**Finding the biaxial strain in the (001) plane that gives Sr2MnO4 (I4/mmm) a desired band gap**

At which biaxial strain in the (001) plane does the band gap of Sr2MnO4 (I4/mmm) come to 0.488 eV, within 0.010 eV? We settle this by calculations with PBE in GPAW. Calculations are available only at the following settings: -0.8, 0, +0.8 and +1.6 %.

At -0.8 %, the first run gives 0.710 eV. Starting at the limit of the range, the first run gave too high a value. The remaining settings all lie on one side of it. Of these, 0 % comes next. Its run gives 0.641 eV. From a linear estimate based on the last two runs, the target should be reached near +1.77 %. The closest setting we can use is +1.6 %, and it yields 0.482 eV. Since this agrees with 0.488 eV within the tolerance, the search is complete after three runs.